Which of 12 crystals of three elements has a Young's modulus of 91 GPa, within 10 GPa? Candidates are run in turn with SevenNet-0 in SevenNet.

Table of volumes per atom for all candidates, taken from earlier calculations:

```
candidate,structure,volume per atom (Å³)
TaSi7C8,R3m,10.90
GaFe6Bi,P-6m2,13.87
Cd2AsI,P3m1,36.32
YInN2,P3m1,17.27
TiCo3Cu4,P3m1,11.93
Zr4TiN5,Immm,11.82
Zn2SeS,R-3m,18.01
In5Ni4Cu,P4/m,15.85
LaSmCl6,P-6,26.36
Ca3In2Bi4,Pnnm,32.99
ScHfCo4,F-43m,13.45
Mg2Zn3O5,R3m,12.36
```

Guiding rule, from earlier results for crystals of three elements: the volume per atom and the Young's modulus mostly move in opposite directions, so a larger volume per atom points to a lower Young's modulus. Ca3In2Bi4 is calculated first and gives 25 GPa. The value falls short of the target. Next is LaSmCl6, which has a smaller volume per atom (26.36 Å³). Result: 43 GPa. Since the result is below target, YInN2 is chosen for its smaller volume per atom of 17.27 Å³. It gives 87 GPa. This is the crystal that was looked for, and the search ends.